# Ga2PN (P4/mmm): search over biaxial strain in the (001) plane for a target density of states near the Fermi level

I want to find the biaxial strain in the (001) plane at which the density of states near the Fermi level of Ga2PN (P4/mmm) reaches 0.380 states/eV per atom, within 0.005 states/eV per atom, using PBEsol calculations in FLEUR MaX-R8.1. All geometries come from an earlier relaxation with r2SCAN. Runs are possible at -2.4, -1.2, 0, +1.2 and +2.4 % and at no other setting.

At +1.2 % the result is 0.457 states/eV per atom. Above target. One run is not enough to choose a direction, so next is 0 %, giving 0.427 states/eV per atom. The linear estimate from the last two runs is about -1.9 %. I used -2.4 %, the closest setting, and got 0.381 states/eV per atom. This is within tolerance, so the search ends after three runs.

For the record, these are all the runs in the order they were made.

```
strain (%)  DOS within 0.2 eV of the Fermi level (states/eV per atom)
1.2                                                             0.457
0                                                               0.427
-2.4                                                            0.381
```